This search goes through 10 crystals that contain arsenic one at a time, calculating the maximum atomic spin moment with PBE in GPAW, until one reaches 2.5 μB within 0.1 μB. The crystal structures had been relaxed beforehand with PBEsol. The table below gives the density of states near the Fermi level of every candidate, taken from earlier calculations.

```
candidate,structure,DOS within 0.2 eV of the Fermi level (states/eV per atom)
MnPtAs,half-Heusler,0.263
Mn2AlAs3,P-6m2,0.649
CeNiAs,P6_3/mmc,1.877
MnCrAsP,P3m1,0.772
CoAuAs,P-62m,1.010
SrMn2As2,P-3m1,0.360
Ce2AsO2,I4/mmm,1.843
MnNiAs,Pmm2,0.519
V2Ga3As3,R32,0.606
NiAsO3,R-3c,0.353
```

Earlier results for crystals that contain arsenic show that those with a higher density of states near the Fermi level mostly have a smaller maximum atomic spin moment, which guides the choice here.

First up is MnNiAs, which gives 2.9 μB.

As the result is above the target, the next candidate should have a higher density of states near the Fermi level. Mn2AlAs3, at 0.649 states/eV per atom, comes out at 2.8 μB.

A straight line through the last two results puts the target at a density of states near the Fermi level of about 1.039 states/eV per atom. Of those left, CoAuAs (1.010 states/eV per atom) is nearest, and it gives 1.0 μB.

Linear estimate from the last two results: a density of states near the Fermi level of about 0.709 states/eV per atom. The closest remaining candidate is MnCrAsP, at 0.772 states/eV per atom, which gives 2.1 μB.

Stopping here. The target was 2.5 μB, and the results together with the guiding rule put the density of states near the Fermi level between 0.649 states/eV per atom and 0.772 states/eV per atom. No candidate still to be tried falls within that window. The nearest we got was Mn2AlAs3's value of 2.8 μB.